The aim is the biaxial strain in its plane giving BN (single layer) a maximum zone-centre phonon frequency without LO shift of 704 cm⁻¹, within 2 cm⁻¹, found by MACE-MPA-0 calculations in MACE. The computed data cover only the settings 0, +0.75, +1.5 and +3 %.

Run one, at +0.75 %, gives 730 cm⁻¹. As the value is too high and the trend unknown, a second run at +1.5 % yields 716 cm⁻¹. A further step, to +3 %, yields 703 cm⁻¹. This meets the target within the tolerance and concludes the search. The exact target of 704 cm⁻¹ corresponds, by interpolation, to about +2.885 %.